### Finding the strain along [1-100] under uniaxial stress that gives AlGa2P3 (P3m1) a chosen transverse strain

The aim here is a transverse strain of −0.3 % for AlGa2P3 (P3m1), to within 0.1 %, by adjusting the strain along [1-100] under uniaxial stress. Each trial is a calculation with PBEsol in VASP. Only the following settings can be computed: -2.4, -1.2, +1.2 and +2.4 %.

The first run, at +2.4 %, gives −0.6 %. It is known that a crystal that is stretched in one direction usually shrinks across it. Because the result obtained so far is too low, the next run uses +1.2 %, and it yields −0.3 %. The target of −0.3 % has now been reached closely enough, and the search finishes after two runs.